# Searching films that contain bismuth for a target electron affinity

Search over 11 films that contain bismuth for an electron affinity of 5.87 eV, within 0.09 eV. One HSE06 calculation per candidate, run in VASP. Structures were relaxed beforehand with r2SCAN. Earlier calculations give the band gap of each candidate:

| candidate | crystal structure | film | band gap (eV) |
|---|---|---|---|
| Al3GaBiAs3(11-20) | R3m | 10.3 Å | 0.90 |
| Al3BiSbAs(11-20) | P3m1 | 6.4 Å | 0.64 |
| LaBiTe2O(110) | P4/nmm | 8.5 Å | 0.91 |
| SrBi2O6(11-20) | P-31m | 8.4 Å | 2.32 |
| Ca2AuBi(110) | Heusler | 10.6 Å | 0.40 |
| BaAgBi(11-20) | P6_3/mmc | 9.8 Å | 0.85 |
| CuBiSeO(100) | P4/nmm | 3.9 Å | 1.16 |
| Sr2Ca2BiSbO(100) | I4mm | 9.5 Å | 0.46 |
| CsNa2Bi(110) | Heusler | 5.7 Å | 0.42 |
| InBiTe2(11-20) | R-3m | 4.5 Å | 1.01 |
| KBiS2(11-20) | R-3m | 10.4 Å | 1.80 |

The choice of candidates follows a trend seen earlier for films that contain bismuth. Those with a larger band gap mostly have a larger electron affinity.

Starting with Ca2AuBi(110): 2.95 eV.

Too low, so a crystal with a larger band gap is next: SrBi2O6(11-20) (band gap 2.32 eV). It gives 5.81 eV.

This crystal matches the target within the tolerance, which ends the search after two runs.